Using VASP with PBEsol, runs for AlN (rock salt) at different values of thickness of a film with (110) faces are made until the minimum direct gap comes within 0.01 eV of 1.28 eV. Only 5.7, 11.5, 17.2 and 22.9 Å are available as settings for the runs.

At 11.5 Å, the first calculation returns 1.18 eV. This falls short of the target, but a single result does not fix the direction, so the second calculation is placed at 17.2 Å. It comes out at 1.26 eV. Still short of the target, though the direction was right. Next is 22.9 Å, with 1.28 eV. That is within tolerance, so the search stops here.